This search looks among 10 crystals of space group Cm for one with a volume per atom of 26.04 Å³, within 0.70 Å³. Candidates are calculated one by one with PBEsol in Quantum ESPRESSO.

The table below gives the mean atomic mass of each candidate, which is already known.

| candidate | mean atomic mass (u) |
|---|---|
| Zn6Te5Se | 92.44 |
| CdSiO3 | 37.70 |
| Hf2Si3GeN8 | 44.71 |
| YScB4N6 | 21.76 |
| Sc3AlInN5 | 34.67 |
| LaYSc2O6 | 41.37 |
| MgZn2CdSe4 | 72.92 |
| NaLiMgGeO4 | 23.86 |
| MgZn3Hg2Se6 | 91.29 |
| Al2AsN | 35.72 |

For crystals of space group Cm, earlier results link the mean atomic mass and the volume per atom. A higher mean atomic mass mostly means a larger volume per atom. The choice of candidates follows this rule. We start with MgZn2CdSe4, which gives 24.63 Å³. Too low. A crystal with a higher mean atomic mass is next. MgZn3Hg2Se6 has 91.29 u and gives 24.99 Å³. This is too low, so the next candidate has a higher mean atomic mass: Zn6Te5Se, with 92.44 u. It gives 26.96 Å³. The search is complete, and it found nothing. Following the search rule, the wanted crystal should have a mean atomic mass from 91.29 u to 92.44 u. Not one of the untried candidates lies in this span. Over three runs, the closest value was 26.96 Å³, for Zn6Te5Se.